The density of SiC (zinc blende) is to be brought to 3.18 g/cm³, within 0.01 g/cm³, by choosing the biaxial strain in the (110) plane. Calculations use r2SCAN in VASP. Only the settings 0, +0.75, +1.5 and +2.25 % are available for calculation.

At 0 %, the first run yields 3.22 g/cm³.

The last result was too high. The relevant physical fact is that stretching a crystal usually lowers its density. Accordingly, +1.5 % was chosen next. This run gave 3.14 g/cm³.

The last two runs, joined by a straight line, point to about +0.75 %. The closest available setting, +0.75 %, gives 3.18 g/cm³.

The deviation from 3.18 g/cm³ is within the tolerance. In total, the search took three runs.